Which of the crystals of space group P1 that contain oxygen has the wanted mean nearest-neighbour distance

Problem: which of 11 crystals of space group P1 that contain oxygen has a mean nearest-neighbour distance of 1.737 Å, within 0.009 Å? The mean nearest-neighbour distance is calculated with SevenNet-0+D3(BJ) in SevenNet, one candidate at a time. Already available for every candidate is its mean atomic mass:

```
candidate    mean atomic mass (u)
SiO2                        20.03
TaNb5O15                    42.16
Bi3As5O12                   59.68
TaNbO5                      50.55
ZnBe2Cd3O6                  43.05
Sb3As5O12                   46.59
YScSiGeO7                   31.51
CdSiGeSnO7                  40.35
Li4SiGe3O10                 24.10
Li4Si3GeO10                 19.15
SiGe3N4O2                   33.40
```

Guide for the choice: in earlier results for crystals of space group P1 that contain oxygen, the mean nearest-neighbour distance is mostly larger where the mean atomic mass is higher.

The first candidate is ZnBe2Cd3O6, with a mean nearest-neighbour distance of 1.825 Å. Too high. Next is SiGe3N4O2, chosen for its lower mean atomic mass of 33.40 u, and it gives 1.739 Å. Here the crystal meets the target of 1.737 Å, and no further candidates need checking.